Among 11 crystals of space group I-42d, one with a minimum direct gap of 2.2 eV, within 0.1 eV, is sought. The minimum direct gap is calculated for one candidate at a time at the r2SCAN+D3(BJ) level with VASP. The mean atomic mass of each candidate, known beforehand, is listed below.

```
candidate  mean atomic mass (u)
AlAuTe2                   119.8
SiS2                       30.7
MgSiAs2                    50.6
MgCdTe2                    98.0
MgSnAs2                    73.2
AlAuS2                     72.0
SnS2                       60.9
GeS2                       45.6
AlAuSe2                    95.5
MgSiN2                     20.1
MgGeAs2                    61.7
```

Earlier results for crystals of space group I-42d show that a higher mean atomic mass mostly goes with a smaller minimum direct gap, and this trend is used to guide the choice of candidates.

For AlAuSe2, chosen as the starting candidate, the minimum direct gap is found to be 0.7 eV. The value falls short of the target, so a candidate with a lower mean atomic mass is chosen. For SnS2 (60.9 u), 2.2 eV is obtained. This crystal is therefore the one sought, and the search was ended after two runs.